Searching crystals that contain titanium for a target formation energy

We look for a crystal with a formation energy of -0.33 eV/atom, give or take 0.04 eV/atom, among 11 crystals that contain titanium. Each candidate is calculated in turn with PET-OMat-S in UPET 0.3.1.

We start from results that are already available. Earlier calculations give the following values of mean nearest-neighbour distance for the candidates.

```
candidate,structure,mean nearest-neighbour distance (Å)
Ti3CN,R3m,2.09
Ti2SiN,R-3m,2.24
Ti2AlCu,I4/mmm,2.77
Ti8Cr,I4/mmm,2.69
ZrTi2NbSi6Ge2,C2,2.59
Hf3TiNb2N6,P-3m1,2.22
TiNbSi2,Immm,2.59
TiAl3Ni4,Im-3m,2.53
Ti2CuRh,P4mm,2.61
Ti2Al3Co3,P-4m2,2.62
Ti3PtSi3Ge,Pm,2.56
```

To choose among the candidates, we relied on a trend seen in earlier results for crystals that contain titanium: a larger mean nearest-neighbour distance mostly comes with a higher formation energy.

We start with TiAl3Ni4, which gives -0.57 eV/atom.

The result is below the target. We therefore pick Ti2Al3Co3, whose mean nearest-neighbour distance is larger at 2.62 Å, and obtain -0.35 eV/atom.

That matches the target of -0.33 eV/atom, and the search stops after two runs.